### Tuning the minimum direct gap of AlGaB4N6 (Pm) by biaxial strain in the (001) plane

At what biaxial strain in the (001) plane would the minimum direct gap of AlGaB4N6 (Pm) reach 2.54 eV, within 0.03 eV? Calculations with PBEsol in Quantum ESPRESSO were used to find out. Only a fixed set of settings was available for the simulations: -3, -2, -1 and 0 %.

Starting at 0 %, the calculation returned 2.75 eV.

Since the first run, at one end of the settings, had landed too high, the remaining candidates all lay on one side of it. The calculation at -2 % followed and returned 2.43 eV.

The last two runs, joined by a straight line, pointed to roughly -1.3 %. At -1 %, the closest setting on offer, the result was 2.60 eV.

No setting hit the mark. The neighbours -2 % and -1 % bracketed 2.54 eV, yet both missed by more than the tolerance allowed. Of the two, -1 % came closest, with 2.60 eV, and a straight line through both results crossed the target near -1.4 %.